**Finding the share of Te replaced by S that gives HgTe (zinc blende) a chosen lattice parameter a**

Here we search for one setting. What share of Te replaced by S brings the lattice parameter a of HgTe (zinc blende) to 6.4132 Å? We accept any result within 0.0300 Å. The runs use VASP with r2SCAN. The answer must come from the settings we can actually run. Those are 0, 25, 50, 75 and 100 %, and only those.

The first run is at 75 %. It gives 6.1014 Å. That is too low. One run does not tell us which way to go. So we make a second run, at 25 %. It gives 6.4212 Å. This is within the tolerance, and the search ends. In total we made two runs. For the exact target of 6.4132 Å, interpolation between the runs gives about 26.3 %.